Calculations with PBEsol in VASP determine the pressure at which Cd3BiP (Cmme) has a lattice parameter a of 7.5992 Å, to within 0.0080 Å. The available settings are limited to 0, 0.5, 1 and 2 GPa.

At 0.5 GPa the result is 7.6371 Å. The last result was too high. Given that pressure usually shortens the lattice parameters, 2 GPa is chosen next. It yields 7.5187 Å. By a linear estimate the target lies at about 0.98 GPa. The next run is at the nearest available setting, 1 GPa: 7.5967 Å. The result lies within tolerance. Total: three runs.